To find the pressure giving As3Se2S (P-3m1) a density of states near the Fermi level of 0.396 states/eV per atom (tolerance 0.006 states/eV per atom), a series of r2SCAN calculations was carried out in VASP 6.6.1. The crystal structures were relaxed beforehand with PBEsol. The settings open to calculation are limited to 0, 5, 10, 15 and 20 GPa.

Starting at 0 GPa, the result is 0.523 states/eV per atom. With the first result too high at an end of the range, only one side of the settings was left to try. Setting 5 GPa came next and yielded 0.457 states/eV per atom. On a linear estimate from the two latest runs, the target lies near 9.6 GPa. The nearest setting is 10 GPa, giving 0.438 states/eV per atom. A straight line through the last two runs reaches the target at about 21.1 GPa. The nearest available setting is 20 GPa, which gives 0.400 states/eV per atom. The result is within the tolerance, and no further runs are needed.